We searched for the biaxial strain in the (001) plane that brought the mean nearest-neighbour distance of Zr2Al (I4/mcm) to 2.8450 Å, within 0.0005 Å, using PET-OMat-S calculations performed with UPET. The grid of settings comprised -0.8, 0, +0.8 and +1.6 % only.

Starting at 0 %, we obtained 2.8423 Å. Because stretching a crystal usually moves its atoms apart, and the result up to that point was too low, +0.8 % was chosen next. It gave 2.8437 Å.

A linear estimate from the last two runs placed the target near +1.54 %, so the next run was made at +1.6 %, the closest available setting. It gave 2.8451 Å. The value was within the tolerance, and the search was complete after three runs.